Using LDA in CP2K, I searched for the share of Sc replaced by Al that gives ScN (rock salt) a transverse speed of sound of 6.65 km/s, within 0.07 km/s. Only the settings 0, 25, 50, 75 and 100 % can be calculated here.

The run at 75 % comes first and gives 6.98 km/s. The value is too high. With only one run the direction is unknown, so I try 25 % next, which gives 6.36 km/s. Drawing a straight line through the last two results, I expect the target at about 48 %. At 50 %, the nearest setting, I get 6.61 km/s. This falls within the tolerance, so I ended the search.

I collect the runs from this section in the following table, in chronological order.

| share replaced (%) | transverse speed of sound (km/s) |
|---|---|
| 75 | 6.98 |
| 25 | 6.36 |
| 50 | 6.61 |